The aim is to find which of 11 crystals that contain indium has an effective electron mass of 0.15 mₑ, within 0.01 mₑ. The effective electron mass is calculated for one candidate at a time with LDA in VASP. Structural relaxation preceded these calculations and was performed with PBEsol. For each candidate, the minimum direct gap has been determined in earlier calculations:

```
candidate            minimum direct gap (eV)
Ba3In2O5F2 (I4/mmm)                     2.65
ScGaInN3 (P3m1)                         1.80
ScGaIn2O6 (R3)                          2.57
AlGa4InP6 (R3)                          1.16
ScAl2InN4 (I-4)                         2.83
AlGa3In2N6 (P31m)                       1.28
InOF (R-3m)                             1.82
AlInO3 (Cm)                             2.15
InAlSb2 (P3m1)                          0.32
YScIn2N4 (P2/m)                         2.11
LuAlIn2O6 (R3)                          2.69
```

In selecting candidates, use was made of the observation that crystals that contain indium with a larger minimum direct gap mostly have a larger effective electron mass, according to earlier results. For the first candidate, Ba3In2O5F2, the effective electron mass comes out as 0.32 mₑ. To lower the result, a candidate with a smaller minimum direct gap is selected: AlGa3In2N6 (1.28 eV), giving 0.15 mₑ. This crystal is therefore the one sought.